Using LDA in GPAW 26.7.0, we look for the biaxial strain in the (0001) plane at which Ti4ZnSnN2 (P-6m2) has an in-plane stress of 2.6 GPa, give or take 0.3 GPa. Runs are limited to -1, -0.5, +0.5 and +1 %, and no other setting can be chosen.

A first run at +0.5 % yields 1.4 GPa.
So far the result is too low, and more stretching needs more tensile stress. The search therefore moves to +1 %, on the side that corrects this, and obtains 2.7 GPa.
Since this is close enough to 2.6 GPa, within the tolerance, no further runs are needed. The search took two runs in total.
If one interpolates between the runs, 2.6 GPa itself falls at about +0.962 %.